Among 15 crystals of four elements, we look for one with an effective electron mass of 0.43 mₑ, to within 0.03 mₑ. Candidates are calculated one after another with WC in SIESTA. The geometries come from an earlier relaxation with PBEsol.

For each candidate, the minimum direct gap is already available from previous calculations:

| candidate | minimum direct gap (eV) |
|---|---|
| YScBN3 (Imm2) | 0.76 |
| LaYGa2O6 (P3m1) | 1.42 |
| La2LuAlO6 (Pm) | 3.62 |
| Cs4PdPtC4 (P-3m1) | 1.56 |
| AlCuTeS (I2_12_12_1) | 0.83 |
| Ba3ZrTi2O9 (P4/mmm) | 1.94 |
| SrHf2PbO6 (Pmm2) | 3.63 |
| Ga5SbAs2P2 (Imm2) | 0.46 |
| LaIn2AsO6 (P-3m1) | 2.16 |
| Ga2SiGeO7 (Cm) | 3.01 |
| Ba3ZrSn2O9 (P4/mmm) | 1.66 |
| AlGaInN3 (Cm) | 1.37 |
| Al2SiGeO7 (Cm) | 3.53 |
| LaScAl2O6 (I-42m) | 3.10 |
| ScIn2Cu3O6 (C2/m) | 1.11 |

Within crystals of four elements, earlier results show that candidates with a larger minimum direct gap mostly have a larger effective electron mass. The next candidate is chosen accordingly.

1. For Ga5SbAs2P2, the first candidate, the calculated effective electron mass is 0.05 mₑ.
2. Too low. Next is a crystal with a larger minimum direct gap, namely Ba3ZrSn2O9 (1.66 eV), which gives 0.24 mₑ.
3. Linear estimate: minimum direct gap about 2.86 eV. Nearest remaining candidate: Ga2SiGeO7, 3.01 eV. Result: 0.31 mₑ.
4. The value is below the target. The next candidate, Al2SiGeO7, has a larger minimum direct gap of 3.53 eV and yields 0.44 mₑ.

The result is within the tolerance, so this is the crystal that was looked for.